## Screening crystals of four elements for a target volume per atom

The aim was to identify, among 11 crystals of four elements, a crystal whose volume per atom is 13.807 Å³ to within 0.600 Å³, with each candidate calculated in turn by PBEsol in VASP.

The following table lists the mean atomic mass, already known, for each of the candidates.

| candidate | structure | mean atomic mass (u) |
|---|---|---|
| RbYCdN2 | Pm | 62.96 |
| CsZn4AsP2 | P4/mmm | 66.41 |
| WMoTe2O12 | P4/mmm | 45.44 |
| NaLi3C2O6 | C2/m | 13.65 |
| NaLi3Nb4O12 | R3 | 30.37 |
| Ba2ZnWSe6 | Fm-3m | 99.77 |
| LaScBr4Cl2 | Pm | 71.80 |
| CdSnPb2S4 | P4/mmm | 96.72 |
| Na3Cr3GeO8 | P2/m | 28.37 |
| MgZnSi2O6 | I222 | 24.18 |
| Sc4AlInN6 | C2/m | 33.81 |

Since earlier results for crystals of four elements show that a higher mean atomic mass mostly goes with a larger volume per atom, the candidates are chosen with this in mind.

Calculated first, NaLi3Nb4O12 has a volume per atom of 10.937 Å³. With the result below the target, we turned to Sc4AlInN6, whose mean atomic mass of 33.81 u is higher, and found 10.979 Å³. Being too low, this led us to a candidate with a higher mean atomic mass, namely WMoTe2O12 (45.44 u), for which the calculation gives 13.582 Å³. As this value agrees with 13.807 Å³ within the tolerance, this is the crystal sought, and the search ends here.